Finding the biaxial strain in the (100) plane at which BaCaMn2Bi4 (P4mm) reaches a target volume per atom

This search varies the biaxial strain in the (100) plane for BaCaMn2Bi4 (P4mm) until its volume per atom comes within 0.07 Å³ of 29.12 Å³. Each run uses PBEsol in VASP 6.6.1. Runs are possible only at -2, -1, 0, +1 and +2 %.

The first try uses +1 % and yields 28.75 Å³. Because stretching a crystal usually gives it more volume, a value that is too low calls for a step toward +2 %. That run yields 29.09 Å³. This lies within the tolerance, so the search ends after two runs.